Screening crystals that contain gallium for a target band gap

The aim here is to find which of 15 crystals that contain gallium has a band gap of 1.284 eV within 0.100 eV, calculating the band gap with PBE in SIESTA for one candidate at a time. Before these calculations, all structures were relaxed with PBEsol.

Known values of the mean atomic mass for all candidates are collected in the following table.

```
candidate,mean atomic mass (u)
AlGa3As3N (Pm),59.37
AlGa4As4P (Cm),63.65
Sc3GaN4 (P-3m1),32.58
AlGaB2N4 (P3m1),21.79
YAl3Ga2N6 (P3m1),32.78
GaSb3P4 (Cm),69.86
Ga3FeO6 (R3),36.10
Ga6CuIr (P-6m2),84.26
GaInAsN (I2_12_12_1),68.37
YAl6GaN8 (C2/m),27.04
GaFe3 (Cu3Au type),59.31
YGa2In3N6 (P3m1),54.74
Mg3ScGaO6 (R3m),25.78
Ti3Ga2Ni3B (Amm2),52.22
V2AlGaSe8 (C2),69.20
```

The choice of candidates was guided by a trend seen earlier for crystals that contain gallium: where the mean atomic mass is higher, the band gap is mostly smaller. The first calculation, for Mg3ScGaO6, gives a band gap of 2.779 eV. Since the result lies above the target, the next candidate has a higher mean atomic mass. It is Ti3Ga2Ni3B, at 52.22 u, and it gives 0.000 eV. The two most recent results, joined by a straight line, point to a mean atomic mass near 40.00 u, and Ga3FeO6, with 36.10 u the closest of those left, gives 0.789 eV. A straight line through the last two results puts the target at a mean atomic mass of about 25.99 u. Of the candidates left, YAl6GaN8 comes nearest, at 27.04 u, and it gives 2.733 eV. From a straight line through the last two results, the target should lie at a mean atomic mass of about 33.79 u. Among the remaining crystals, YAl3Ga2N6, at 32.78 u, is closest and gives 0.582 eV. A linear estimate from the two latest results places the target near a mean atomic mass of 30.91 u, so Sc3GaN4, whose mean atomic mass of 32.58 u is the closest among those remaining, is next. It gives 1.304 eV. The value is close enough to 1.284 eV to identify this crystal as the one sought, after six runs.